**Locating a desired value of effective electron mass among crystals of space group Pm**

To find which of 9 crystals of space group Pm reaches an effective electron mass of 0.202 mₑ to within 0.010 mₑ, candidates were calculated in turn using PBEsol as implemented in CP2K 2026.2. Before the calculations, the structures were relaxed with PBE.

The minimum direct gap of each candidate is known from earlier calculations and is listed in the following table.

| candidate | minimum direct gap (eV) |
|---|---|
| Ge5SnN8 | 1.31 |
| Si2GePbO8 | 0.77 |
| WSnO5 | 0.85 |
| Zn8Te3Se3S2 | 0.30 |
| Si2GeN4 | 3.58 |
| Si4GeSnN8 | 2.90 |
| Ta3SbO10 | 1.51 |
| Si3Ge2SnN8 | 2.42 |
| Si5GeN8 | 4.10 |

For crystals of space group Pm, earlier calculations indicate that the effective electron mass is mostly larger where the minimum direct gap is larger. The search made use of this.

The first candidate is Si4GeSnN8, whose effective electron mass comes out as 0.420 mₑ. This is too high, so a crystal with a smaller minimum direct gap is taken next: Ge5SnN8, with a minimum direct gap of 1.31 eV. It gives 0.203 mₑ. This crystal is therefore the one that was sought, and the search ended there.